This brief seeks the share of C replaced by N that brings the volume per atom of ZrC (rock salt) to 11.802 Å³ within 0.050 Å³, using PET-OMAD-S in UPET 0.3.1. The available settings are limited to 0, 25, 50, 75 and 100 %.

Starting at 0 % gives 12.719 Å³. The search began at one end of the range, where the value came out too high. Moving to the only side left, 25 % gives 12.465 Å³. From the last two runs, a linear estimate places the target at roughly 90 %. The run at 100 %, the nearest setting, yields 11.778 Å³. The result is close enough to the target, and no further runs are needed.